This record covers a search among 15 crystals that contain tin for a linear thermal expansion coefficient at 300 K of 18.5 ×10⁻⁶/K within 0.9 ×10⁻⁶/K. The linear thermal expansion coefficient at 300 K of each candidate was calculated individually, using PET-OMAD-S in UPET. Earlier calculations had given the following values of formation energy for the candidates.

| candidate | structure | formation energy (eV/atom) |
|---|---|---|
| Ta6SnSb | Pm-3 | -0.12 |
| GeSnSeS | R3m | -0.35 |
| LuPd2Sn | Heusler | -0.89 |
| ScAgSn | half-Heusler | -0.51 |
| Ge2SnPb | P-4m2 | 0.16 |
| SnPbSe2 | R-3m | -0.48 |
| LiAlSn | half-Heusler | -0.19 |
| KSnP | P6_3mc | -0.37 |
| Si3Sn5 | P-43m | 0.13 |
| Sn3Te2S | P-3m1 | -0.34 |
| Mg8GeSn3 | Pm-3m | -0.22 |
| LiZnPtSn | F-43m | -0.54 |
| Mg2SnS3 | P-3m1 | -1.11 |
| YPd2Sn | Heusler | -0.91 |
| SnC | wurtzite | 0.75 |

Previous results for crystals that contain tin had shown that a higher formation energy was mostly accompanied by a smaller linear thermal expansion coefficient at 300 K, and the next pick was based on this.

A first calculation for ScAgSn returned 12.4 ×10⁻⁶/K.

To bring the value up, a lower formation energy was needed. LuPd2Sn, at -0.89 eV/atom, was calculated and returned 18.7 ×10⁻⁶/K.

This crystal matched the requirement, and the search ended after two runs.